# A wanted density among crystals that contain manganese: work so far

I have 12 crystals that contain manganese to choose from, and I want one with a density of 3.8 g/cm³ within 0.3 g/cm³. I compute the density for one candidate at a time, with PET-OMat-S in UPET. For every candidate I already have the mean atomic mass, given in this table.

| candidate | mean atomic mass (u) |
|---|---|
| MgMnC2O6 (R-3) | 20 |
| Mn3In2Re3C2 (P-4m2) | 98 |
| MnFeNiPt (P4mm) | 91 |
| MnFeP (P-62m) | 47 |
| ZrMnNi2 (Amm2) | 66 |
| MnBe3 (Cu3Au type) | 20 |
| Mn4AlInC2 (P-6m2) | 48 |
| MnCoGe (P6_3/mmc) | 62 |
| Sr2ZrMnO6 (P4/mmm) | 42 |
| MnFe6CoPt2 (P4mm) | 84 |
| MgMnCu4Si2S8 (Pm) | 40 |
| Mn2FeNi3 (Pmmm) | 57 |

For crystals that contain manganese, the density is mostly higher where the mean atomic mass is higher, according to earlier results. This guided my choice. First I calculated Sr2ZrMnO6, and the density is 5.3 g/cm³. The value is above the target. I therefore chose MgMnC2O6, with its lower mean atomic mass of 20 u, and got 3.2 g/cm³. The value is below the target. I therefore chose MgMnCu4Si2S8, with its higher mean atomic mass of 40 u, and got 3.6 g/cm³. This is the crystal I was looking for, so the search ends after three runs.